Search for the biaxial strain in the (001) plane that sets the birefringence of Mg2TeSe (I-42d)

We determine, with PBEsol calculations in the unnamed code, the biaxial strain in the (001) plane that brings the birefringence of Mg2TeSe (I-42d) to 0.0041 within 0.0010. The available settings are limited to -2.4, -1.2, 0, +1.2 and +2.4 %.

We start at +1.2 %, which gives -0.0024. The result is too low. With only one point the direction is unknown, so the next run is at −1.2 %, giving 0.0111. A straight line through the last two runs reaches the target at about 0.0 %. The nearest available setting is 0 %, which gives 0.0041. This run is within the tolerance, and the search concludes after three runs.